To determine the share of Sn replaced by Ge that gives CdSnAs2 (I-42d) a lattice parameter a of 8.566 Å (within 0.010 Å), I performed calculations with MS-PBEl in VASP 6.6.1. The available data are limited to the settings 0, 25, 50, 75 and 100 %.

I started the search at 0 %, where the value comes out as 8.738 Å. I began at one end of the range of settings, and the result there was too high. All remaining candidates lie on the opposite side, so the second run uses 25 %. It gives 8.672 Å. Drawing a straight line through the two most recent points, I expect the target at about 65 %. The nearest setting I can use is 75 %, giving 8.562 Å. That is close enough to 8.566 Å, and the search is complete.